### Dependence of the density of TaNbN2 (P-3m1) on biaxial strain in the (0001) plane

Target: a density of 11.44 g/cm³ ± 0.04 g/cm³ for TaNbN2 (P-3m1). Setting varied: biaxial strain in the (0001) plane. Method: PBE in VASP. Runs are available only at -2.4, -1.2, 0, +1.2 and +2.4 %.

Run 1 at 0 %: 11.67 g/cm³.

The current value is too high, and stretching a crystal usually lowers its density. This points to +1.2 % as the next setting. It gives 11.47 g/cm³. This meets the target of 11.44 g/cm³ within the allowed deviation. No further runs are needed.